### Si3Ge5 (P-43m): finding the share of Si replaced by C that gives a wanted formation energy

The aim here is to find the share of Si replaced by C at which Si3Ge5 (P-43m) has a formation energy of 0.539 eV/atom, to within 0.030 eV/atom. The runs were done with PBE in GPAW 26.7.0. Bear in mind that we can only look at 0, 33.3, 66.7 and 100 %, since those are the settings for which runs can be done here.

At 33.3 %, the starting point, the result is 0.307 eV/atom. This falls short of the target, but a single run cannot tell which way to go. A second run at 0 % gives 0.026 eV/atom. A straight line through the last two runs reaches the target at about 61 %. The nearest available setting is 66.7 %, which gives 0.521 eV/atom. The search is finished: the result lies within the tolerance, reached in three runs.